# Finding the pressure that gives NbVO5 (Cm) the wanted change in volume per atom

The question addressed here is at which pressure the change in volume per atom of NbVO5 (Cm) reaches -2.8 %, within 0.3 %, and calculations with VASP 6.6.1 at the PBEsol level are used to answer it. Because runs can be performed only at 4, 8, 12 and 16 GPa, the discussion that follows is confined to these settings.

A calculation at 16 GPa provides the starting value of -8.7 %. A value that is too low at the very end of the range leaves only the settings on one side to be tried, and the search accordingly moved to 8 GPa, where the result was -5.0 %. Drawing a straight line through the last two points suggests roughly 3.2 GPa, so the run is made at the nearest setting, 4 GPa, which yields -2.8 %. This lies within the tolerance, and the search ended there.